### Screening crystals of space group P6_3/mmc for a target mean nearest-neighbour distance

Target: a mean nearest-neighbour distance of 1.9399 Å, within 0.0400 Å, among 12 crystals of space group P6_3/mmc. Candidates are calculated one at a time with PBEsol in VASP. Known mean atomic mass for all candidates:

| candidate | mean atomic mass (u) |
|---|---|
| IrRuGe | 121.97 |
| K3Mo2IO7 | 42.16 |
| BaAuBi | 181.09 |
| TiCuN2 | 34.86 |
| BaNa2 | 61.10 |
| ScZn4AlO7 | 34.27 |
| NbIr3 | 167.39 |
| Ni3Ge | 62.18 |
| Ba3SbN | 109.55 |
| TiCrN2 | 31.97 |
| MnTe | 91.27 |
| CrCoSi | 46.34 |

The choice relies on earlier results for crystals of space group P6_3/mmc: where the mean atomic mass is higher, the mean nearest-neighbour distance is mostly larger.

The first candidate is IrRuGe, with a mean nearest-neighbour distance of 2.5279 Å. Too high. Next is Ni3Ge, with the lower mean atomic mass of 62.18 u, giving 2.4786 Å. Above target. ScZn4AlO7, whose mean atomic mass is lower at 34.27 u, gives 1.9489 Å. This crystal is the one sought. Search complete.